**Target ionisation energy for SnS2 (P6_3mc): search over number of layers**

For SnS2 (P6_3mc), we look for the number of layers at which the ionisation energy equals 7.10 eV to within 0.01 eV. Each run uses r2SCAN+D3(BJ) in GPAW. The setting can take the values 1, 2, 3 and 4 layers, and runs at intermediate settings are not possible.

The search begins at 2 layers, which gives 7.07 eV.

Too low, but a single run does not tell us the direction. At 1 layer the result is 7.10 eV. That meets the target of 7.10 eV within the tolerance. The search ends after two runs.